The aim of this part was to find the biaxial strain in the (11-20) plane at which the volume per atom of AlGaInP3 (P3m1) reached 23.283 Å³, within 0.030 Å³. To answer this, calculations were run with GFN1-xTB in tblite. For this question, the available settings were 0, +0.75, +1.5 and +2.25 %, and each run used one of these values.

The first setting tried was 0 %, and the result was 23.076 Å³. At this point the value was too low. From physics, stretching a crystal usually gives it more volume. Following this, +0.75 % was run next and gave 23.298 Å³. This was within the tolerance of the target, so the search ended.